At which strain along [001] under uniaxial stress does the transverse strain of Zr2HfNbO8 (Pmm2) reach -0.148 %, within 0.020 %? We answer this with PBE calculations in Quantum ESPRESSO 7.5. The accessible settings are restricted to -1.6, -0.8, +0.8 and +1.6 %.

Starting at -1.6 % gives 0.168 %.

The current value is too high, and a crystal that is stretched in one direction usually shrinks across it. The search therefore moves to -0.8 %, with 0.083 %.

From a straight line through the last two points, the target lies near +1.37 %. The run at +1.6 %, closest to it, yields -0.156 %.

This is within tolerance, and the search ends.